At which biaxial strain in the (001) plane does the density of MnAu2 (I4/mmm) reach 15.46 g/cm³, within 0.03 g/cm³? I answer this with PBEsol calculations in GPAW 26.7.0. Only the settings -3, -1.5, 0, +1.5 and +3 % can be calculated here.

Starting at 0 %, I get 15.32 g/cm³. So far the result is too low, and stretching a crystal usually lowers its density. I therefore tried −3 % next and got 15.59 g/cm³. A linear estimate gives about −1.6 %. The nearest setting to that is −1.5 %, where the result is 15.47 g/cm³. This result is within the tolerance, which ends the search after three runs.